### Finding the biaxial strain in the (001) plane that gives GeSnO4 (Pmn2_1) the wanted band gap

For GeSnO4 (Pmn2_1), the band gap should come to 0.90 eV, within 0.02 eV, and the task is to find the biaxial strain in the (001) plane that does this. Calculations are made with PBE in VASP. Runs are possible only at the following settings: -2.4, -1.6, -0.8 and 0 %.

Starting at 0 %, the calculation gives 0.67 eV.
The starting point was the extreme setting, and the value it produced was too low. Because no setting lies further out, the remaining candidates are all on one side. Running −1.6 % gives 0.90 eV.
With this result inside the tolerance, the search is complete after two runs.